### Finding the thickness of a film with (010) faces that gives Ta3CN2 (Amm2) the mean nearest-neighbour distance we want

Here is how I looked for the thickness of a film with (010) faces that brings the mean nearest-neighbour distance of Ta3CN2 (Amm2) to 2.061 Å, within 0.003 Å. All runs used PET-OMAD-S in UPET. For the setting itself, the options are limited to 4.6, 9.2, 13.7 and 18.3 Å.

The first run, at 18.3 Å, gave 2.068 Å. After the first result came back too high at an end of the range, the search could only go one way. 9.2 Å was next in line and returned 2.045 Å. The results at 9.2 Å and 18.3 Å bracket the target, so 13.7 Å came next. That gave 2.060 Å. With that, the target of 2.061 Å is met within the tolerance, and the search is done.